# Search over strain along [1-100] under uniaxial stress for a target volume per atom of Bi (R-3m)

The task is to find the strain along [1-100] under uniaxial stress at which Bi (R-3m) has a volume per atom of 34.078 Å³, within 0.020 Å³. The calculations use PBEsol in GPAW. The available settings are limited to -3, -1.5, 0 and +1.5 %.

The first run is at 0 % and gives 34.336 Å³. So far the value is too high. It is known that stretching a crystal usually gives it more volume. This points to −3 % as the next setting. The result is 34.067 Å³.

This is within the tolerance of the target. The search ends with two runs in total. Interpolated between the runs, the setting for exactly 34.078 Å³ is about −2.88 %.